Looking for the biaxial strain in the (0001) plane that gives Si3Ge4Sn2C (R3m) the wanted volume per atom

We want the volume per atom of Si3Ge4Sn2C (R3m) at 22.2 Å³, within 0.1 Å³, and need the biaxial strain in the (0001) plane that gets us there. Method: PBEsol, program: VASP. The available settings are limited to -1.5, 0, +1.5 and +3 %, and the answer must be sought among these.

We started at 0 % and got 21.7 Å³.

The value so far is too low. Since stretching a crystal usually gives it more volume, the next run uses +1.5 %, which gives 22.2 Å³. That matches 22.2 Å³ within the tolerance. Search finished.